At which strain along [0001] under uniaxial stress does CdSe (wurtzite) have a volume per atom of 29.97 Å³? A deviation of up to 0.03 Å³ is accepted. The search uses optB88-vdW calculations run in SIESTA. Calculations can be performed at -3, -1.5, 0, +1.5 and +3 % and at no other setting.

The first run is made at 0 %. It gives 29.67 Å³. Status: the value is too low. Known relation: stretching a crystal usually gives it more volume. Next setting: +1.5 %. Result: 29.83 Å³. A straight line through the last two runs reaches the target at about +2.8 %. The nearest available setting is +3 %. It gives 29.98 Å³. This matches the target of 29.97 Å³ closely enough. The search ends.